Search over biaxial strain in the (10-10) plane for a prescribed density of Ti2NbVN4 (R3m)

The aim is to find the biaxial strain in the (10-10) plane at which the density of Ti2NbVN4 (R3m) reaches 6.26 g/cm³, within 0.02 g/cm³. This is determined by calculations with MACE-MPA-0 in MACE. Runs can be carried out at -3, -1.5, 0, +1.5 and +3 % only.

A first calculation is carried out at 0 %. It gives 6.36 g/cm³.

With the value too high, the relation that stretching a crystal usually lowers its density determines the side on which to continue. The run at +1.5 % returns 6.26 g/cm³.

This is sufficiently close to 6.26 g/cm³, and the search concludes at this point.